Adjustment of biaxial strain in the (001) plane to reach a set minimum direct gap for RbKY2Cd2As4 (Cm)

This search determined the biaxial strain in the (001) plane at which the minimum direct gap of RbKY2Cd2As4 (Cm) equalled 0.67 eV within 0.01 eV, using PBEsol in VASP. At no setting other than -1.5, 0, +1.5 and +3 % was a run possible.

The search began at 0 %, where the calculation gave 0.76 eV. Because the value was too high and the direction of change was not yet known, +3 % was tried next, with a result of 0.58 eV. A linear estimate from the last two runs gave about +1.5 %, and the calculation was therefore made at +1.5 %, the nearest setting, yielding 0.67 eV. With this value inside the tolerance, the search was complete after three runs.